Task: find the biaxial strain in the (0001) plane that gave Si3Ge3N8 (P-6) a volume per atom of 11.910 Å³, to within 0.010 Å³. The calculations were done with optB88-vdW in CP2K. Runs could be carried out only at 0, +0.5, +1 and +1.5 %, so the search was restricted to these settings.

A first run was made at 0 %. It gave 11.617 Å³. Given a value that was too low, and given that stretching a crystal usually gives it more volume, the search moved to +1 %. The calculation returned 11.814 Å³. From the last two runs, a linear estimate put the target at about +1.49 %. The nearest setting we could use was +1.5 %. It gave 11.912 Å³. With the result inside the tolerance around the target of 11.910 Å³, the search finished after three runs.